# Search over thickness of a film with (001) faces for a chosen minimum direct gap of BeO (P4_2/mnm)

We want the thickness of a film with (001) faces at which BeO (P4_2/mnm) has a minimum direct gap of 4.81 eV, to within 0.04 eV. To find it we run PBEsol in Quantum ESPRESSO at several settings. Calculations can be done at 4, 6.7, 9.4 and 12.1 Å, and at no other setting.

The first run, at 9.4 Å, gives 5.47 eV. We are above the target and do not yet know which way to move. So the next run is at 6.7 Å, which gives 5.31 eV. Right direction, too small a step. So we continue to 4 Å and get 4.81 eV. The result lies within the tolerance, and we stop the search at this point.